At which strain along [100] under uniaxial stress does the volume per atom of AgIrWMo (Pmm2) reach 14.76 Å³, within 0.01 Å³? We answer this with LDA calculations in VASP. We can only run the calculations at -1.6, -0.8, 0, +0.8 and +1.6 %.

We start at +0.8 % and get 14.93 Å³.

The value so far is too high. Since stretching a crystal usually gives it more volume, we move to 0 %, which gives 14.88 Å³.

Following a straight line through the two latest results, the target should lie near −1.92 %. The run at −1.6 %, the nearest setting, gives 14.76 Å³.

The value lies within the tolerance of the target, so no further runs are needed.